ScTaO4 (P2_1/c): minimum direct gap as controlled by biaxial strain in the (001) plane

The question addressed here is what biaxial strain in the (001) plane gives ScTaO4 (P2_1/c) a minimum direct gap of 3.92 eV, to within 0.01 eV. Each step is a calculation with optB88-vdW, carried out in CP2K 2026.2. Geometry relaxation was done separately with PBE, and the resulting structures were used as they stood. The available settings are limited to -3.6, -2.4, -1.2 and 0 %.

At 0 %, the starting point, the result is 3.73 eV. An undershoot at the very first run, which used the outermost setting, leaves a single direction open. Moving one step in that direction, to -1.2 %, gives 3.82 eV. Drawing a straight line through the last two results puts the target near -2.5 %. At -2.4 %, the nearest setting available, the value is 3.92 eV. This meets the target within the tolerance, and the search finished after three runs.